**How the biaxial strain in the (0001) plane controls the volume per atom of Ga3SbAsP (P3m1)**

Here the task is to find which biaxial strain in the (0001) plane gives Ga3SbAsP (P3m1) a volume per atom of 25.4 Å³, within 0.1 Å³, and PET-OMat-S calculations in UPET do the work. Keep in mind, though, that runs are possible at -1.5, -0.75, 0, +0.75 and +1.5 % and nowhere in between.

Our opening run at 0 % yields 24.8 Å³. The value so far is too low, and since stretching a crystal usually gives it more volume, the next setting to try is +0.75 %, which gives 25.1 Å³.

From the last two runs, a straight line suggests about +1.50 %. So +1.5 % is next, being the nearest we have, and it comes out at 25.4 Å³. That is close enough, and with three runs made the search is finished.